### Selection of a crystal with a target density of states near the Fermi level from films that contain cobalt

Among 11 films that contain cobalt, a crystal is sought whose density of states near the Fermi level equals 1.6 states/eV per atom to within 0.1 states/eV per atom. Candidates are calculated one after the other with PBEsol in Quantum ESPRESSO. The following table lists the mean nearest-neighbour distance of the candidates, taken from earlier calculations.

| candidate | crystal structure | film | mean nearest-neighbour distance (Å) |
|---|---|---|---|
| CoRu3(100) | Imm2 | 4.0 Å | 2.4109 |
| CdCoAs(100) | P4/nmm | 8.0 Å | 2.4114 |
| Mn2Co(001) | Fmmm | 18.0 Å | 2.3827 |
| FeCo(110) | CsCl type | 7.9 Å | 2.3812 |
| Co6Pd(100) | C2/m | 11.8 Å | 2.3775 |
| MnFe2Co2(001) | C2/m | 13.3 Å | 2.3827 |
| Co4BP3(001) | – | 11 Å, B at the surface | 2.1178 |
| CoSi2(311) | fluorite | 9.6 Å | 2.2710 |
| Co2NiSi6(10-10) | P-3m1 | 13.1 Å | 2.2713 |
| CoNi2Pd2(110) | I4mm | 5.6 Å | 2.4612 |
| CoSbS(100) | Pmn2_1 | 9.0 Å | 2.2327 |

Among films that contain cobalt, a larger mean nearest-neighbour distance has mostly gone with a higher density of states near the Fermi level in earlier results, and the search makes use of this. Starting with CoSbS(100), the calculation gives a density of states near the Fermi level of 0.7 states/eV per atom. This is too low, so a crystal with a larger mean nearest-neighbour distance is taken next: CdCoAs(100), whose mean nearest-neighbour distance is 2.4114 Å. It gives 0.6 states/eV per atom. The result for CdCoAs(100) does not follow the rule of thumb, as it moved away from the target. The mean nearest-neighbour distance is therefore not all that matters, and the search is continued. With the value too low, CoNi2Pd2(110) is chosen next for its larger mean nearest-neighbour distance of 2.4612 Å. Its result is 1.6 states/eV per atom. The search is complete, since this crystal meets the target, 1.6 states/eV per atom.